The task is to find the strain along [100] under uniaxial stress at which the band gap of HfI2F2 (Cmmm) reaches 1.011 eV, within 0.006 eV. This is determined by calculations with LDA in GPAW. Geometry relaxation had been carried out with PBE+D3(BJ) and was not repeated here. Only the settings -0.8, 0, +0.8 and +1.6 % can be run.

Run 1 at 0 % gives 1.056 eV. The value is too high, and the direction of change is not yet known, so a second run is made at +1.6 %, giving 1.138 eV. A straight line through the last two runs reaches the target at about -0.88 %. The nearest available setting is -0.8 %, which gives 1.012 eV. This meets the target of 1.011 eV within the tolerance, and the search stops here.